The question is at which pressure the density of GeBiSbTe4 (I-4m2) reaches 6.531 g/cm³, within 0.020 g/cm³. I answered it with PET-OMat-S calculations in UPET. The available settings for runs are 0, 0.5, 1 and 2 GPa, and no others.

I started at 1 GPa, which gives 6.696 g/cm³. The value so far is too high. Since pressure raises the density, the next run was 0 GPa, which gave 6.535 g/cm³. This meets the target of 6.531 g/cm³ within the tolerance, and the search stops after two runs.